## Selecting among crystals of space group P4/mmm by density

The aim is a crystal among 12 crystals of space group P4/mmm whose density is 7.0 g/cm³, within 0.2 g/cm³. The density is obtained with SevenNet-0 in SevenNet 0.13.0 for one candidate after another. Known values of the mean atomic mass for all candidates are given below.

| candidate | mean atomic mass (u) |
|---|---|
| W3MoO12 | 52.5 |
| BaTi2PbO6 | 53.6 |
| Na2ClF | 25.1 |
| BaAl2SnO6 | 40.6 |
| BaCaV2O6 | 37.5 |
| TaClO2 | 62.1 |
| HfSnO4 | 60.2 |
| Al5Rh2Ru3 | 64.4 |
| LiErAg2 | 97.5 |
| Li2ClF | 17.1 |
| SrCa | 63.8 |
| CsLaSn2O6 | 60.5 |

Earlier results for crystals of space group P4/mmm show that those with a higher mean atomic mass mostly have a higher density. This trend guided the choice of candidates.

1. BaAl2SnO6 comes first and gives a density of 6.0 g/cm³.
2. The result falls short of the target. W3MoO12, whose mean atomic mass is higher at 52.5 u, follows and gives 6.1 g/cm³.
3. This is too low, so a crystal with a higher mean atomic mass is next: CsLaSn2O6, at 60.5 u. It gives 7.0 g/cm³.

This crystal meets the target of 7.0 g/cm³, so the search stops here.